The task: find the pressure at which the Drude plasma energy of NbC (rock salt) comes to 7.834 eV, within 0.009 eV. The runs use r2SCAN in the unnamed code. For this search, the available settings are 0, 2.5, 5, 7.5 and 10 GPa. Values in between cannot be calculated.

Run one is at 0 GPa. It yields 7.661 eV. The first run used the setting at one end of the range. Its result was too low. Only settings on one side remain, so 2.5 GPa comes next. It gives 7.708 eV. Draw a straight line through the last two results. It hits the target at about 9.2 GPa. We run the nearest setting, 10 GPa, and get 7.840 eV. That is close enough to 7.834 eV. The search stops after three runs.

The next table collects the runs described above. Their order is the order in which they were made.

```
pressure (GPa),Drude plasma energy (eV)
0,7.661
2.5,7.708
10,7.840
```